## Locating the pressure at which Ti2AlCu (Cmmm) reaches a target lattice parameter a

This section describes a search: at which pressure does the lattice parameter a of Ti2AlCu (Cmmm) come to 5.3989 Å, within 0.0040 Å? The calculations were done with r2SCAN, using VASP. For this question the available settings are 0, 2, 4 and 6 GPa. Intermediate values cannot be run.

The first run, at 4 GPa, gives 5.3457 Å. The result so far is too low, and pressure usually shortens the lattice parameters. On that basis the search continues with 0 GPa, which returns 5.3991 Å. That is within tolerance: 0 GPa gives 5.3991 Å, against a target of 5.3989 Å.